# Search among crystals that contain phosphorus for a given mean nearest-neighbour distance

The question is which of 14 crystals that contain phosphorus has a mean nearest-neighbour distance of 2.679 Å, within 0.040 Å. The mean nearest-neighbour distance is calculated for one candidate at a time with optB88-vdW in SIESTA.

Already known for all candidates, the mean atomic mass is listed below.

| candidate | mean atomic mass (u) |
|---|---|
| AlInAsP (Pmm2) | 62 |
| Nb4P2O (P-6m2) | 64 |
| AlP (zinc blende) | 29 |
| Y4PTe3 (Pm-3m) | 96 |
| Mg4PI5 (P-62m) | 76 |
| NaPO3 (R3m) | 20 |
| Al3InP4 (P-43m) | 40 |
| Al4As3P (Amm2) | 45 |
| Y2PN (P4/mmm) | 56 |
| AlIn4P5 (R3m) | 64 |
| TaNbP2 (P-6m2) | 84 |
| InPO3 (R3m) | 39 |
| GaP (zinc blende) | 50 |
| Hf3P2S3 (P-62m) | 87 |

In earlier results for crystals that contain phosphorus, the mean nearest-neighbour distance is mostly larger where the mean atomic mass is higher. This is used to choose the next candidate.

A first calculation, for AlIn4P5, yields a mean nearest-neighbour distance of 2.530 Å. Since the result is below the target, the next candidate has a higher mean atomic mass. The choice is Mg4PI5 (76 u), which gives 2.700 Å. That value lies close enough to 2.679 Å, and this crystal ends the search after two runs.